Task: find the thickness of a hydrogen-capped film with (110) faces at which SnC (zinc blende) has an electron affinity of 2.09 eV (tolerance 0.01 eV). Method: HSE06@PBE, in GPAW. Before these calculations, the structures had been relaxed with PBEsol. Given: calculations can be carried out at 3.6, 5.3, 7.1 and 8.9 Å and at no intermediate or further setting.

Run 1 (7.1 Å): 2.11 eV. Above the target, with no direction known from a single run. Run 2, at 8.9 Å: 2.43 eV. The last step went the wrong way, so 5.3 Å, on the other side, is next. It gives 2.09 eV. This is within the tolerance, and the search ends.

All runs described above are listed below in the order in which they were made.

| thickness (Å) | electron affinity (eV) |
|---|---|
| 7.1 | 2.11 |
| 8.9 | 2.43 |
| 5.3 | 2.09 |